# Picking one of the crystals that contain zirconium by its volume per atom

Out of 11 crystals that contain zirconium, which has a volume per atom of 24.750 Å³, within 0.600 Å³? I computed candidates one after another with CHGNet 0.3.0+D3(BJ) in the chgnet package.

Candidates and their known mean atomic mass:

| candidate | mean atomic mass (u) |
|---|---|
| ZrHfO4 (I4_1/a) | 55.6 |
| ZrHf2TiO8 (I-4) | 52.0 |
| Zr2PtSnS8 (C2/m) | 62.7 |
| ZrI4 (P-43m) | 119.8 |
| Zr2SiGeO8 (P3) | 34.3 |
| ZrAl2PbO6 (I-42m) | 44.8 |
| ZrS2 (CdI2 type) | 51.8 |
| ZrTiO4 (I4_1/a) | 33.8 |
| ZrTiS4 (P-3m1) | 44.6 |
| Zr3Se2S4 (P-1) | 62.2 |
| ZrSe2 (CdI2 type) | 83.1 |

Earlier results for crystals that contain zirconium show that a higher mean atomic mass mostly goes with a larger volume per atom, which guides the choice here.

First candidate ZrHf2TiO8, result 10.961 Å³. As the value fell short of the target, ZrSe2, whose mean atomic mass is higher at 83.1 u, was calculated next and gave 25.132 Å³. That is the one, so no further candidates need to be checked.